Which of 8 crystals that contain aluminium has an elastic constant C33 of 97.14 GPa, within 3.00 GPa? The elastic constant C33 is calculated with LAK in VASP, one candidate at a time.

For every candidate, the mean nearest-neighbour distance is already available from previous calculations and is listed below.

\begin{tabular}{lrr}
\hline
candidate & structure & mean nearest-neighbour distance (Å) \\
\hline
Al3Sb2As & P3m1 & 2.5961 \\
AlAs & wurtzite & 2.4799 \\
YScAlN3 & P3m1 & 2.2335 \\
AlInAs2 & P-4m2 & 2.5459 \\
Al3As2P & I-4m2 & 2.4377 \\
Al2InAsP2 & P3m1 & 2.4495 \\
AlP & wurtzite & 2.3785 \\
AlSb & wurtzite & 2.7111 \\
\hline
\end{tabular}

Among crystals that contain aluminium, a larger mean nearest-neighbour distance has mostly gone with a lower elastic constant C33 in earlier results, and the search uses this. Starting with AlAs, the elastic constant C33 comes out at 162.40 GPa. Since that is too high, AlInAs2, with a larger mean nearest-neighbour distance of 2.5459 Å, is next. Result: 96.71 GPa. That is the crystal sought. Search complete after two runs.